# Matching a wanted maximum zone-centre phonon frequency without LO shift within crystals of space group P-4m2

Which of 11 crystals of space group P-4m2 has a maximum zone-centre phonon frequency without LO shift of 480.2 cm⁻¹, within 20.0 cm⁻¹? We answer this one candidate at a time. Each calculation uses PET-OMat-S in UPET.

The table gives the volume per atom for each candidate. These values come from earlier calculations.

<table>
<tr><th>candidate</th><th>volume per atom (Å³)</th></tr>
<tr><td>Hf2TiMoO8</td><td>10.72</td></tr>
<tr><td>Cs2Ge2Br3Cl3</td><td>33.10</td></tr>
<tr><td>Mg4TeSeS2</td><td>26.59</td></tr>
<tr><td>Mg2Co3Ni3C2</td><td>10.87</td></tr>
<tr><td>GePbC2</td><td>15.27</td></tr>
<tr><td>La2FeRuSi2</td><td>21.14</td></tr>
<tr><td>Tl2Cd2I3Cl3</td><td>38.69</td></tr>
<tr><td>Al2AsP</td><td>22.15</td></tr>
<tr><td>Ni3Cu7Ag2</td><td>12.48</td></tr>
<tr><td>CdHgS2</td><td>26.55</td></tr>
<tr><td>TiCo8W3</td><td>12.05</td></tr>
</table>

The choice rests on earlier results for crystals of space group P-4m2. There, a larger volume per atom mostly comes with a lower maximum zone-centre phonon frequency without LO shift.

The first calculation is for CdHgS2. It yields 263.3 cm⁻¹. This is too low. So a crystal with a smaller volume per atom comes next. That is GePbC2, with a volume per atom of 15.27 Å³. It gives 617.4 cm⁻¹. The linear estimate from the last two results is a volume per atom of about 19.64 Å³. The closest remaining candidate is La2FeRuSi2, with 21.14 Å³. Its result is 389.5 cm⁻¹. The search is complete, with no crystal found. The bounds on the volume per atom are 15.27 Å³ and 21.14 Å³. They come from the results so far together with the guiding rule. Every untried candidate lies outside them. The closest result belongs to La2FeRuSi2, at 389.5 cm⁻¹.